Which pressure brings the band gap of La2O3 (P-3m1) to 5.705 eV, within 0.005 eV? Calculations with HSE06@PBE, done in GPAW, settle this. The crystal structures were relaxed beforehand with PBEsol, a different method. The choice of setting is limited to 0, 2, 4, 6 and 8 GPa.

At 0 GPa, the first run gives 5.721 eV. Run 1 was at an end of the available range. The value was too high. The search continues on the one remaining side. Setting 4 GPa gives 5.679 eV.

A linear estimate from the last two runs gives about 1.5 GPa. The run is made at 2 GPa, the nearest setting. Result: 5.702 eV. This matches 5.705 eV within the tolerance. The search stops after three runs.